# Matching a prescribed density within crystals of space group P4/mmm

Among 10 crystals of space group P4/mmm, one with a density of 7.81 g/cm³ within 0.20 g/cm³ is sought. Candidates are calculated one after another using r2SCAN-L in VASP. The candidates and their previously known mean atomic mass are as follows.

| candidate | mean atomic mass (u) |
|---|---|
| Nb3AlCu2 | 72.13 |
| CaCrO2 | 31.02 |
| SrCuO2 | 45.79 |
| CaCuO2 | 33.91 |
| MgCuO2 | 29.96 |
| In2Au | 142.20 |
| Ti2CuW | 85.78 |
| Pd4SiGe | 87.73 |
| TiRh | 75.39 |
| CaNiO2 | 32.69 |

Among crystals of space group P4/mmm, a higher mean atomic mass has in earlier results mostly gone together with a higher density, and the selection follows this relation.

Calculated first, MgCuO2 has a density of 5.36 g/cm³.

The value lies below the target. The search therefore moves to Nb3AlCu2, with a higher mean atomic mass of 72.13 u, and obtains 7.72 g/cm³.

This crystal is therefore the one sought, and the search ends.